Finding the biaxial strain in the (010) plane that gives ZrSnO4 (Cmmm) the wanted minimum direct gap

At which biaxial strain in the (010) plane does the minimum direct gap of ZrSnO4 (Cmmm) reach 4.448 eV, within 0.030 eV? To answer this, we ran G0W0@LDA calculations in ABINIT 10.8.3. Before these calculations, all structures had been relaxed with PBEsol. We only have calculations at -3, -2, -1 and 0 %, so those are the settings to choose from.

The search begins at -1 %, with a result of 4.104 eV.

Too low so far. To see which way the value moves, we add a run at 0 %, which gives 3.915 eV.

A linear estimate from the last two runs points to about -2.8 %. We use -3 %, the closest setting available, and get 4.450 eV.

That result is within the tolerance, which ends the search.